At which biaxial strain in the (001) plane does the maximum atomic spin moment of FeAs (Pnma) reach 0.83 μB? A deviation of 0.01 μB is allowed. The runs use PBEsol in VASP 6.6.1. The settings at which a calculation may be performed are restricted to -1.6, -0.8, 0, +0.8 and +1.6 %.

Start at 0 %. The result is 0.91 μB.

The value is too high. With one run, the direction is open. A second run at +1.6 % yields 1.00 μB.

A straight line through the last two runs reaches the target at about −1.42 %. The nearest available setting is −1.6 %. It gives 0.83 μB.

This is within the tolerance. The search ends here.